Finding the share of Ge replaced by Si that gives Ge2Pb (P-6m2) a chosen lattice parameter c

Which share of Ge replaced by Si gives Ge2Pb (P-6m2) a lattice parameter c of 21.74 Å? The tolerance is 0.04 Å. Runs with PBE in VASP settle this. Each run must use one of the settings 0, 12.5, 62.5, 75 and 100 %.

Run one is at 75 %. It gives 21.21 Å. The value is too low. One run gives no direction. The second run, at 100 %, yields 21.09 Å.

The search went the wrong way. Going to the other side, at 12.5 %, gives 21.73 Å. The tolerance is met. The search is complete after three runs.